### Tuning the density of TaWN2 (Pmm2) by share of N replaced by C

Which share of N replaced by C gives TaWN2 (Pmm2) a density of 15.473 g/cm³, within 0.040 g/cm³? Runs with WC in SIESTA settle it. The available settings are 0, 25, 50, 75 and 100 %, and no others.

The first run, at 75 %, gives 15.104 g/cm³. That is too low, and one run does not show which way to go, so a second run follows at 50 %: 15.312 g/cm³. The linear estimate from the last two runs is about 31 %, so the next run is at 25 %, the closest available setting: 15.495 g/cm³. That meets the target 15.473 g/cm³ within the tolerance. Search complete after three runs.